The task is to find, among 9 crystals that contain lead, a crystal whose effective electron mass is 0.74 mₑ. A deviation of 0.02 mₑ is allowed. The calculations use r2SCAN in VASP 6.6.1, one crystal after another. The structures used here come from an earlier relaxation with rev-vdW-DF2. Earlier calculations give the minimum direct gap of each candidate. They are listed below.

```
candidate    structure  minimum direct gap (eV)
BePbSeS         P6_3mc                    1.916
ZnPbSeS         P6_3mc                    1.723
SnPbO2          Cmc2_1                    2.007
Sn2Pb2Te3Se         Pm                    0.685
SnPbO2            P4mm                    2.186
MgPbO2          P4/nmm                    2.262
MgPb3O4           I4mm                    2.589
Ti2GePbO6         P4mm                    2.844
SnPbO2              Cm                    1.813
```

Earlier results for crystals that contain lead show that those with a larger minimum direct gap mostly have a larger effective electron mass. We use this to choose the next candidate.

1. First we calculate SnPbO2 (Cmc2_1). This gives 0.29 mₑ.
2. The value is below the target. The next candidate should have a larger minimum direct gap. We take Ti2GePbO6, whose minimum direct gap is 2.844 eV. The result is 1.10 mₑ.
3. The last two results define a straight line. On it, the target falls at a minimum direct gap of about 2.472 eV. MgPb3O4 comes closest, with 2.589 eV, and gives 0.47 mₑ.

Summary of the search. Lower bound on the minimum direct gap: 2.589 eV. Upper bound: 2.844 eV. Both bounds follow from the results so far and the search rule. Untried candidates in this range: none. Closest result: MgPb3O4, with 0.47 mₑ.